# A target mean nearest-neighbour distance among crystals of space group I4/mmm

Which of these 10 crystals of space group I4/mmm reaches a mean nearest-neighbour distance of 2.75 Å, within 0.02 Å? We find out by running PET-MAD-S 1.6 in UPET 0.3.1 on one candidate after another.

Here are the candidates with their known mean atomic mass:

```
candidate	mean atomic mass (u)
Li3AuI4	91
Al3Mo2	55
Al6Cu2Ru	43
VIr3	157
Ta3Pd2	151
Ti4AlSi3	38
Ga3W	98
Rb4SrMgZn2F12	41
K2MgF4	25
NiCu2	62
```

The choice is guided by earlier results for crystals of space group I4/mmm, in which those with a higher mean atomic mass mostly have a larger mean nearest-neighbour distance.

The first candidate is NiCu2, and its mean nearest-neighbour distance comes out as 2.48 Å.

That is too low, so next we take a crystal with a higher mean atomic mass: Ga3W, whose mean atomic mass is 98 u. It gives 2.68 Å.

Since the result is below the target, we pick Ta3Pd2, with a higher mean atomic mass of 151 u. Result: 2.74 Å.

This is the crystal we were looking for, found after three runs.